For Be4Te3Se (P-4m2), the pressure is sought at which the lattice thermal conductivity at 300 K equals 51 W/(m K) to within 1 W/(m K). The lattice thermal conductivity at 300 K is calculated with PBEsol using VASP. No settings other than 0, 2, 4 and 6 GPa could be computed in this series.

The first run, at 0 GPa, gave 45 W/(m K). Since the first run already sat at the end of the range and fell short of the target, the only settings left to test are on the opposite side. Setting 4 GPa was taken next and gave 55 W/(m K). A straight line through the last two runs reaches the target at about 2.4 GPa. The nearest available setting, 2 GPa, gave 51 W/(m K). The target is thus met within the tolerance, and the search concludes.